The aim is to find the biaxial strain in the (0001) plane at which the density of ZrSnO4 (P-3m1) reaches 5.49 g/cm³, within 0.01 g/cm³, using PBE+D3(BJ) calculations in VASP 6.6.1. Runs are possible only at the following settings: -1.5, -0.75, 0, +0.75 and +1.5 %.

A first run at 0 % comes out at 5.46 g/cm³. At present the value is too low. Physics tells us that stretching a crystal usually lowers its density, so −1.5 % comes next. Its result is 5.57 g/cm³. From the last two runs, a straight line puts the target at about −0.41 %. Closest to that is −0.75 %, with a result of 5.51 g/cm³. No available setting gives a result within the tolerance. The target 5.49 g/cm³ falls between the results for −0.75 % and 0 %, two neighbours, and −0.75 % comes closest at 5.51 g/cm³. Interpolating in a straight line gives about −0.45 %.